Using EAM in LAMMPS, I vary the biaxial strain in the (001) plane until the in-plane stress of Zr2Ni (I4/mcm) is 3.139 GPa to within 0.400 GPa. Runs are possible at -2.4, -1.2, +1.2 and +2.4 % and at no other setting.

Starting at +1.2 %, I get 1.720 GPa. Result is too low. From physics, more stretching needs more tensile stress. Next I ran +2.4 %, and it gave 3.265 GPa. That matches 3.139 GPa within tolerance. Done. For exactly 3.139 GPa, interpolation between runs gives a setting of about +2.30 %.